## The thickness of a film with (11-20) faces at which ScInN2 (R-3m) reaches a set band gap

This section looks for the thickness of a film with (11-20) faces that gives ScInN2 (R-3m) a band gap of 0.277 eV, within 0.040 eV. All runs use r2SCAN in the unnamed code. Calculations are available only at 4.9, 8.2, 11.5 and 14.8 Å.

The search starts at 4.9 Å. The result is 0.000 eV.

A value that is too low came from the first run. That run used a setting at the end of the range. The remaining candidates all lie on one side. 8.2 Å comes next. The result is 0.296 eV. The result matches the target of 0.277 eV within the tolerance. No further run is needed.